The question here is at which volume per atom the band gap of NaCl (CsCl type) reaches 5.65 eV, within 0.02 eV. We answer it with PBE0 calculations in VASP 6.6.1. The choice is limited to 21.478, 21.907, 22.766 and 25.195 Å³. Runs at other settings are not possible.

We start at 22.766 Å³ and obtain 5.83 eV.

The value is above the target. With only one point we cannot tell the direction, so we try 21.907 Å³ next and get 5.96 eV.

The last step went the wrong way, so we try 25.195 Å³, on the other side. It gives 5.66 eV.

This meets the target of 5.65 eV within the tolerance, so no further runs are needed.